**Elastic constant C11 across crystals that contain mercury: finding a suitable candidate**

This search covers 10 crystals that contain mercury. The goal is an elastic constant C11 of 81.9 GPa within 1.0 GPa, and candidates are calculated one after another using PBEsol in the unnamed plane-wave code.

Earlier calculations give the following values of mean nearest-neighbour distance for the candidates:

```
candidate,structure,mean nearest-neighbour distance (Å)
Hg6Se5S,R3,2.6049
Cd4HgTe5,I-4,2.8100
Hg4Te3Se,P-4m2,2.7649
Zn3Hg3Se2S4,P3m1,2.4217
Cd3HgTe2Se2,P3m1,2.6974
In2HgTe4,I-42m,2.8152
TlAgHg2Te4,I-42m,2.7759
Mg2Cd2HgTe5,R3m,2.7983
Hg2GeSnAs4,I-4,2.5231
Hg5Se4S,R3m,2.6206
```

We rely on a trend seen earlier for crystals that contain mercury: where the mean nearest-neighbour distance is larger, the elastic constant C11 is mostly lower. This helps decide which candidate comes next. Run 1: TlAgHg2Te4, giving 51.4 GPa. That is below the target, so the next candidate should have a smaller mean nearest-neighbour distance: Hg2GeSnAs4, whose mean nearest-neighbour distance is 2.5231 Å. It gives 81.3 GPa. That result is within the tolerance, so this crystal is the one sought.